Crystals that contain zirconium: a search on Debye temperature

Which of 11 crystals that contain zirconium gives a Debye temperature of 337 K? We accept results within 10 K. Calculations use r2SCAN in the unnamed plane-wave code, one candidate at a time. For each candidate, the volume per atom is known from earlier calculations. The table lists these values.

```
candidate  structure  volume per atom (Å³)
Zr5Sn3      P6_3/mcm                  22.8
ZrTiN2        P4/mmm                  10.9
Zr3HfN4       P4/mmm                  11.9
Zr2BC          P-3m1                  13.8
Ba3Zr2O7      I4/mmm                  16.1
Zr2AlC      P6_3/mmc                  17.4
ZrTaGe2         R-3m                  19.1
ZrVMo2          P2/m                  16.4
Zr2HfCN2       P-3m1                  12.3
Zr6TeSe5       P-62m                  20.7
Zr2PC          P-3m1                  15.7
```

For crystals that contain zirconium, earlier results link volume per atom and Debye temperature. As the volume per atom rises, the Debye temperature usually falls. The choice follows that link.

The first candidate is Zr2AlC. Its Debye temperature comes out as 548 K. Since the value is too high, we look for a larger volume per atom. Zr6TeSe5 has 20.7 Å³. It gives 372 K. Drawing a straight line through the last two results gives a volume per atom of about 21.4 Å³. We pick Zr5Sn3, whose volume per atom of 22.8 Å³ is closest. It gives 332 K. This is the crystal the search was after. It took three runs to find it.